## Crystals of three elements: selection of a crystal with a given mean nearest-neighbour distance

Among 9 crystals of three elements, a crystal with a mean nearest-neighbour distance of 2.51 Å ± 0.03 Å is sought. Candidates are calculated one after another using the unnamed code at the PBEsol level. The mean atomic mass is known for all candidates, as shown in the table.

| candidate | structure | mean atomic mass (u) |
|---|---|---|
| TiWO4 | Imm2 | 49.28 |
| CaGaO | P4/nmm | 41.93 |
| Nb2GaC | R3m | 66.89 |
| CoAgGe2 | Pmn2_1 | 78.02 |
| TiWGe2 | P4mm | 94.24 |
| ZrTiSi2 | P2_1/m | 48.82 |
| TaNbO5 | P2_1/m | 50.55 |
| AlAgSe2 | I-42d | 73.20 |
| TaCoIr | Imma | 144.03 |

In earlier results for crystals of three elements, the mean atomic mass and the mean nearest-neighbour distance mostly rise together: a higher mean atomic mass goes with a larger mean nearest-neighbour distance. This trend is used in selecting the next candidate. Starting with TiWO4, a value of 1.87 Å was obtained. To bring the value up, the next pick had a higher mean atomic mass. It was TaCoIr, whose mean atomic mass was 144.03 u, and the result was 2.54 Å. A suitable crystal has been found in TaCoIr, with 2.54 Å, after two runs in total.